At which pressure does In2Au (antifluorite) have a Drude plasma energy of 7.80 eV, within 0.02 eV? We answer this question with PBEsol calculations in the unnamed plane-wave code. The calculations are possible at 0, 2, 4 and 8 GPa and at no other setting.

We start at 0 GPa and obtain 7.39 eV. I start at one end of the range, and the result falls short. This leaves settings on one side only. With 4 GPa, the value becomes 7.64 eV. A linear estimate from the last two points puts the target at about 6.6 GPa. The closest setting available is 8 GPa, and it yields 7.80 eV. Since the value is within the tolerance, the search ends.